# Finding the pressure that gives Hf2Ge (I4/mcm) a target lattice parameter c

Using PBEsol in Quantum ESPRESSO 7.5, we looked for the pressure at which the lattice parameter c of Hf2Ge (I4/mcm) equals 5.230 Å to within 0.005 Å. Only the settings 0, 3, 6 and 9 GPa are available for runs, so the search is limited to these.

A first run at 0 GPa comes out at 5.265 Å.

Our current value is too high. Physics points the way here: pressure usually shortens the lattice parameters. Following that, we moved to 3 GPa and obtained 5.230 Å.

That is close enough to the target of 5.230 Å, and no further runs are needed.